### Adjusting biaxial strain in the (010) plane to obtain a given band gap for ZnCd2C3N6 (C2/m)

Aim: the biaxial strain in the (010) plane that brings the band gap of ZnCd2C3N6 (C2/m) to 1.99 eV, within 0.01 eV. Method: optPBE-vdW in VASP. I can run the calculations only at the following settings: -1, 0, +1 and +2 %.

At -1 %, the first calculation yields 2.20 eV. I began at the extreme setting of the range. That result was above the target, which leaves only the settings on one side. With +1 % I get 2.09 eV.

The linear estimate from the last two runs is about +2.8 %. The closest setting is +2 %. It gives 1.99 eV. The result lies within the tolerance. I end the search after three runs.